**The density of crystals of two elements: a search for a target value**

We have 10 crystals of two elements. We want one with a density of 4.0 g/cm³, give or take 0.3 g/cm³. Each candidate is calculated in turn, using PBEsol in GPAW.

The table below lists the mean atomic mass of each candidate. These values are already known.

| candidate | structure | mean atomic mass (u) |
|---|---|---|
| NbW3 | Cu3Au type | 161 |
| AlSb | rock salt | 74 |
| MnP4 | P-1 | 36 |
| Ni3Te2 | P2_1/m | 86 |
| TiNb | CsCl type | 70 |
| SbBr3 | P6_3 | 90 |
| RuSe4 | C2/m | 83 |
| NbAg | Cmme | 100 |
| TiZn2 | cubic Laves | 60 |
| Pb5Bi | R32 | 207 |

We can use a trend seen in crystals of two elements. Those with a higher mean atomic mass mostly have a higher density.

1. We begin with SbBr3. Its calculated density is 4.4 g/cm³.
2. Too high, so the next pick has a lower mean atomic mass. That is Ni3Te2, at 86 u, and it comes out at 8.6 g/cm³.
3. The value for Ni3Te2 went the wrong way. A rule of thumb is only a tendency. Clearly the mean atomic mass is not the whole story. We keep searching. Since the value exceeds the target, the next candidate should have a lower mean atomic mass. This is MnP4, at 36 u, which yields 4.2 g/cm³.

So this is the crystal that matches the target of 4.0 g/cm³. The search ends.